# Setting the maximum atomic spin moment of MnSbS3 (R-3) by biaxial strain in the (0001) plane

For MnSbS3 (R-3), the biaxial strain in the (0001) plane is sought that brings the maximum atomic spin moment to 2.50 μB, within 0.01 μB, using vdW-DF-C09 calculations in SIESTA. The crystal structures were relaxed beforehand with rVV10. Calculations are available only at -2.4, -1.6, -0.8 and 0 %.

The first run, at 0 %, gives 2.61 μB. The opening run, at an extreme setting, gave too high a value. That leaves settings on a single side. Next is -0.8 %, with a result of 2.57 μB. Drawing a straight line through the last two points puts the target near -2.20 %. At -2.4 %, the nearest available setting, the value is 2.50 μB. The value falls within the tolerance, and no further runs are needed.